Among 11 crystals of space group P4/nmm that contain nitrogen, one with an elastic constant C11 of 145.23 GPa within 10.00 GPa is sought. The calculations use PET-OMat-S in UPET 0.3.1, one candidate at a time.

From earlier calculations, formation energy is already known for each candidate:

```
candidate  formation energy (eV/atom)
RuWN                            -0.13
LaVBN                           -0.82
TaRuN                           -0.64
ScInN2                          -0.82
NbMoN                           -0.71
TaVN                            -0.89
CaHfN2                          -1.49
TaNbN                           -0.72
CrWN                            -0.18
TaAlN                           -0.61
HfNbN                           -1.16
```

Earlier results for crystals of space group P4/nmm that contain nitrogen show that those with a higher formation energy mostly have a higher elastic constant C11. This guides the choice among the candidates.

The first candidate is NbMoN, with an elastic constant C11 of 456.32 GPa.

Since the result is above the target, CaHfN2 is chosen next for its lower formation energy of -1.49 eV/atom. Its result is 133.34 GPa.

The value lies below the target. A candidate with a higher formation energy is needed. HfNbN, at -1.16 eV/atom, gives 327.03 GPa.

After three runs, the search has not found the wanted crystal. The results so far, together with the rule that guided the search, place its formation energy between -1.49 eV/atom and -1.16 eV/atom, yet none of the untried candidates falls in that range. The closest result came from CaHfN2, with 133.34 GPa.